Using MACE with MACE-MPA-0, candidates from 9 crystals with the half-Heusler structure are calculated one by one until the lattice parameter a matches 5.559 Å within 0.020 Å.

The following table gives the mean atomic mass, which is known in advance for all candidates:

```
candidate,mean atomic mass (u)
NiPtSi,94.0
TaNiSi,89.2
HfCoBi,148.8
NiPbC,92.6
NiSnC,63.1
FeSiAs,53.0
VFeSb,76.2
TiFeP,44.9
TiIrAs,105.0
```

Among crystals with the half-Heusler structure, earlier results show that a higher mean atomic mass mostly goes with a larger lattice parameter a. We use this to choose the next candidate.

The search begins with VFeSb, whose lattice parameter a is 5.793 Å.

With the value above the target, TiFeP is chosen for its lower mean atomic mass of 44.9 u. It yields 5.484 Å.

Next, a linear estimate from the last two results gives a mean atomic mass of about 52.5 u, so FeSiAs (53.0 u) is calculated. It gives 5.520 Å.

Taking a straight line through the last two points, the target falls at a mean atomic mass of about 61.8 u. Nearest among the rest is NiSnC at 63.1 u, giving 5.545 Å.

The search among the candidates therefore ends with this crystal, whose result lies within the tolerance.